Identifying, among crystals of space group Imm2, a crystal of given minimum direct gap

Which of 13 crystals of space group Imm2 has a minimum direct gap of 1.336 eV, within 0.200 eV, is determined by calculating the minimum direct gap of one candidate at a time with HSE06@PBE in GPAW 26.7.0. The calculations used structures previously relaxed with r2SCAN.

The following table lists the mean atomic mass, already known, for each candidate.

| candidate | mean atomic mass (u) |
|---|---|
| P3N5 | 20.4 |
| Cd4HgTe5 | 128.8 |
| Cd5SeS4 | 76.9 |
| CsRbO2 | 62.6 |
| Ga3Sb2P | 80.6 |
| Zn5SeS4 | 53.4 |
| CsRbSnI5Cl | 111.9 |
| Sn2SeS3 | 68.8 |
| Ta3N5 | 76.6 |
| SrCaHf2O6 | 58.1 |
| CsRbPdIBr5 | 94.6 |
| Al4GaSb5 | 78.6 |
| Ca3ZnO4 | 31.2 |

Earlier results show that for crystals of space group Imm2 the minimum direct gap is mostly smaller when the mean atomic mass is higher. The choice of candidates follows this trend.

Starting with SrCaHf2O6, the calculated minimum direct gap is 5.989 eV.

As the result lies above the target, Cd4HgTe5 is chosen next for its higher mean atomic mass of 128.8 u. It yields 1.006 eV.

From the last two results, a linear estimate locates the target at a mean atomic mass of about 124.1 u. CsRbSnI5Cl, at 111.9 u, is the closest candidate left and gives 1.087 eV.

A straight line through the last two results places the target at a mean atomic mass of about 59.9 u. Of the remaining candidates, CsRbO2 comes closest, at 62.6 u, and gives 3.418 eV.

A linear estimate from the last two results puts the target near a mean atomic mass of 106.6 u. The nearest remaining candidate is CsRbPdIBr5 (94.6 u), which yields 1.205 eV.

The result agrees with the target of 1.336 eV within the tolerance, and this crystal is therefore the one that was sought.